Finding the biaxial strain in the (110) plane that gives BaF2 (fluorite) the wanted band gap

The question is at which biaxial strain in the (110) plane the band gap of BaF2 (fluorite) reaches 6.712 eV, within 0.004 eV. We answer it with PBE calculations in Quantum ESPRESSO 7.5. Runs exist for -3, -2, -1 and 0 %. Those are the only settings we can pick from.

The first run, at 0 %, gives 6.626 eV. So the opening run was at the edge of the range, and it gave too low a value. There is no room to go further out, which means every remaining candidate is on one side. We take -1 % next and get 6.660 eV. That went the right way without reaching the target. Going further, to -2 %, gives 6.689 eV. A linear estimate from the last two points puts the target near -2.8 %. So we go to -3 %, the closest available setting, and get 6.713 eV. This result is within the tolerance, which ends the search.